The aim is to set the number of layers so that MoSe2 (P6_3/mmc) reaches an ionisation energy of 5.70 eV, to within 0.02 eV. Calculations with LDA in SIESTA 5.4.2 are used for this. Structural relaxation was done first, with r2SCAN+rVV10, not with the method used for the values here. Only a fixed set of settings is allowed: 1, 2, 3 and 5 layers.

To begin, we take 2 layers. This yields 5.39 eV.

This falls short of the target. One result alone does not show the direction, so the next run is at 3 layers. It returns 5.30 eV.

The last step was in the wrong direction. We try 1 layer instead, on the other side, which gives 5.69 eV.

This is within the tolerance, so the search ends.